The target was an electron affinity of 3.4 eV, within 0.1 eV. The candidates were 14 films with (11-20) faces. I calculated one at a time, with rSCAN in VASP 6.6.1. Before these runs, the structures were relaxed with a different method, PBE. Earlier calculations give the band gap for each candidate:

| candidate | crystal structure | film | band gap (eV) |
|---|---|---|---|
| AlGaPN(11-20) | P3m1 | 10.6 Å | 0.67 |
| HgCdTe2(11-20) | R3m | 4.7 Å | 1.83 |
| SrMg2N2(11-20) | P-3m1 | 3.6 Å | 0.71 |
| ZnGeN2(11-20) | R3m | 9.7 Å | 0.41 |
| GaAlN2(11-20) | R3m | 9.5 Å | 2.32 |
| Al5As2P3(11-20) | R3m | 7.9 Å | 1.59 |
| BeSe(11-20) | wurtzite | 7.3 Å | 3.69 |
| Al5As3P2(11-20) | R3m | 4.0 Å | 2.38 |
| BiSb(11-20) | R3m | 11.2 Å | 0.25 |
| SiPbC2(11-20) | P3m1 | 3.4 Å | 0.75 |
| ZnBeO2(11-20) | P3m1 | 4.5 Å | 3.10 |
| In6BiSb3As2(11-20) | – | 7 Å, As at the surface | 0.53 |
| Mg5Se2S3(11-20) | R3m | 6.2 Å | 3.36 |
| In2BiSb(11-20) | – | 7 Å, Bi at the surface | 0.37 |

Earlier results for films with (11-20) faces show that those with a larger band gap mostly have a smaller electron affinity. I used that to pick the next candidate. The first run was for SiPbC2(11-20). It gave an electron affinity of 4.3 eV. Too high. Next was GaAlN2(11-20), with a larger band gap of 2.32 eV. The result was 3.6 eV. A linear estimate from the last two results points to a band gap near 2.77 eV. The closest remaining candidate is ZnBeO2(11-20) (3.10 eV). The result was 3.4 eV. That matches 3.4 eV within the tolerance. This is the one. It took three runs.